Step by step: screening crystals of space group P6_3/mmc for their band gap

Using PBEsol in GPAW, we calculate the band gap of one candidate at a time, looking among 11 crystals of space group P6_3/mmc for one that gives 3.2 eV within 0.1 eV. The structures used here were relaxed beforehand with r2SCAN, another method.

Here is the mean atomic mass of each candidate, known before the search begins.

\begin{tabular}{lr}
\hline
candidate & mean atomic mass (u) \\
\hline
Ag & 107.87 \\
AlAgSe2 & 73.20 \\
ReC2 & 70.08 \\
K3P & 37.07 \\
Sc2BiP & 82.47 \\
Si & 28.09 \\
YGaO3 & 41.33 \\
Ga2Re & 108.55 \\
AlAgO2 & 41.71 \\
Mg2PtSn & 90.60 \\
C & 12.01 \\
\hline
\end{tabular}

When we look at earlier results for crystals of space group P6_3/mmc, a higher mean atomic mass tends to go with a smaller band gap. That gives us a sensible way to choose.

1. Our first calculation is for Mg2PtSn, with a result of 0.0 eV.
2. Since the value falls short, we look for a lower mean atomic mass. C has 12.01 u, and its result is 3.2 eV.

This lies within the tolerance, so the search ends with this crystal.